## Finding the biaxial strain in its plane that gives HfSn2Se5S (single layer) the mean nearest-neighbour distance I want

The question is at which biaxial strain in its plane the mean nearest-neighbour distance of HfSn2Se5S (single layer) reaches 2.6393 Å, within 0.0010 Å, and PBEsol calculations in VASP are used to find it. The choice is restricted to -1.5, -0.75, 0, +0.75 and +1.5 %, since those are the only settings at which runs can be made.

The search begins at +1.5 %, which gives 2.6515 Å.
The value so far is too high, and since stretching a crystal usually moves its atoms apart, the next setting to try is +0.75 %, which gives 2.6457 Å.
A straight line through the last two runs reaches the target at about -0.08 %. The nearest available setting is 0 %, which gives 2.6399 Å.
The result is within the tolerance, which ends the search after three runs.